We search for the biaxial strain in the (0001) plane that brings the density of ZrSe2 (R-3m) to 5.40 g/cm³ within 0.01 g/cm³, using rev-vdW-DF2 in VASP 6.6.1. The setup permits calculations at -1.5, -0.75, 0, +0.75 and +1.5 % and at no other settings.

A first calculation at +0.75 % returns 5.25 g/cm³. The current result is too low, and stretching a crystal usually lowers its density. The search therefore tries -0.75 % next and obtains 5.36 g/cm³. The linear estimate from the last two runs puts the target near -1.30 %. We run the closest setting, -1.5 %, and get 5.43 g/cm³. The search ends without a match. Settings -1.5 % and -0.75 % are neighbours and bracket the target of 5.40 g/cm³, yet both results fall outside the tolerance. Setting -1.5 % comes closest with 5.43 g/cm³. Linear interpolation between the two places the target at about -1.18 %.